# Screening crystals that contain tin by Fermi velocity

Calculations in SIESTA with PBEsol give the Fermi velocity of one candidate at a time. The search covers 11 crystals that contain tin. The target is 13.5 ×10⁵ m/s, within 0.4 ×10⁵ m/s.

From earlier calculations, we already have the mean nearest-neighbour distance for each candidate:

```
candidate  structure  mean nearest-neighbour distance (Å)
SnSb       rock salt                                3.063
SnP            P-3m1                                2.431
SiGeSn2          R3m                                2.624
AuPtSn2        P-3m1                                2.755
CuSn       NiAs type                                2.588
Ag2AuSn         P3m1                                2.899
VGeSnC          Pmm2                                2.127
InCuAuSn        P3m1                                2.668
AuPd2Sn         P3m1                                2.746
CoSnSb2          R3m                                2.533
SnP             I4mm                                2.632
```

We can use a trend here. Earlier results for crystals that contain tin show that the Fermi velocity is mostly higher where the mean nearest-neighbour distance is larger. This points to the next candidate. For Ag2AuSn, the first candidate, the calculation gives 11.5 ×10⁵ m/s. This falls short. A larger mean nearest-neighbour distance should help, so SnSb is tried. Its mean nearest-neighbour distance is 3.063 Å, its result 13.4 ×10⁵ m/s. It meets the tolerance. This crystal is the answer, found after two runs.